Calculations with MACE-MPA-0 in MACE 0.3.16, done one candidate at a time, are used to find which of 12 crystals of four elements has a longitudinal speed of sound of 4.80 km/s within 0.20 km/s. Known values of the volume per atom from earlier calculations are collected for all candidates here.

| candidate | volume per atom (Å³) |
|---|---|
| ScAlInN3 (P3m1) | 10.99 |
| Hf2CrCN2 (I4/mmm) | 10.76 |
| HfTaAlC (P-6m2) | 15.44 |
| CaCd2C3N6 (C2/m) | 14.17 |
| ZrHf2Sn3N8 (P1) | 15.54 |
| Ta2NbCo2Cu (I4/mmm) | 14.46 |
| Mg2SiSnN4 (Pc) | 12.63 |
| Bi4TeSeO4 (C2/m) | 19.82 |
| Ba2La2CuO6 (I4/mmm) | 17.32 |
| Mg4CdHgAs4 (Pm) | 22.42 |
| LiInSi2O6 (Pmm2) | 10.64 |
| TiTaCu2Ag (I4mm) | 15.32 |

Earlier results for crystals of four elements show that those with a larger volume per atom mostly have a lower longitudinal speed of sound. This guides the choice among the candidates.

The first candidate is ScAlInN3, with a longitudinal speed of sound of 7.80 km/s. Since the result exceeds the target, Ba2La2CuO6 follows, its volume per atom being larger at 17.32 Å³. The result is 4.93 km/s. The answer is Ba2La2CuO6, whose result of 4.93 km/s meets the target after two runs.